A Debye temperature of 353.5 K, to within 9.0 K, is the aim of a search among 11 crystals of space group P4/mmm that contain palladium. Candidates are calculated one at a time with PET-OMat-S in UPET. Values of the mean nearest-neighbour distance, obtained in earlier calculations, are given for each candidate in the following table.

| candidate | mean nearest-neighbour distance (Å) |
|---|---|
| HgPd | 2.894 |
| HfAlPd6 | 2.766 |
| MnFeNi5Pd | 2.500 |
| Fe4CoPd5 | 2.676 |
| AgPd2Sn | 2.856 |
| Fe4Ni2PdPt | 2.596 |
| HfTiPd6 | 2.783 |
| Mn4Co3Pd | 2.512 |
| FeCoPd2 | 2.675 |
| Mn5Co4Pd | 2.501 |
| Mn2PdRh | 2.659 |

Earlier results for crystals of space group P4/mmm that contain palladium show that a larger mean nearest-neighbour distance mostly goes with a lower Debye temperature. This is used to guide the choice. The search starts with Mn5Co4Pd, giving 444.1 K. The value lies above the target. The next candidate, FeCoPd2, has a larger mean nearest-neighbour distance (2.675 Å) and yields 386.8 K. A mean nearest-neighbour distance of about 2.776 Å is estimated for the target by a straight line through the last two points. HfTiPd6, with 2.783 Å, comes nearest and yields 355.3 K. This crystal is therefore the one sought, and the search is ended.